The search covers 9 crystals of space group I-42d that contain tellurium. The goal is a band gap of 0.673 eV, within 0.060 eV. One by one, candidates get an r2SCAN+D3(BJ) calculation in the unnamed plane-wave code.

Past calculations have worked out the volume per atom for each of these crystals. The table below collects them.

| candidate | volume per atom (Å³) |
|---|---|
| Lu2GeTe | 34.965 |
| AlAgTe2 | 30.172 |
| In2GeTe | 32.252 |
| GaCuTe2 | 26.833 |
| AlCuTe2 | 26.917 |
| MgHgTe2 | 33.964 |
| Sc2GeTe | 31.529 |
| AgInTe2 | 33.471 |
| Tl2GeTe | 34.621 |

Earlier results for crystals of space group I-42d that contain tellurium show a pattern. Those with a larger volume per atom mostly have a smaller band gap. This guides the choice of the next candidate. The search begins with MgHgTe2. The calculation gives 1.303 eV. The result is above the target. We turn to a crystal with a larger volume per atom: Lu2GeTe, at 34.965 Å³. Its result is 0.645 eV. That matches the target of 0.673 eV. The search ends here, after two runs.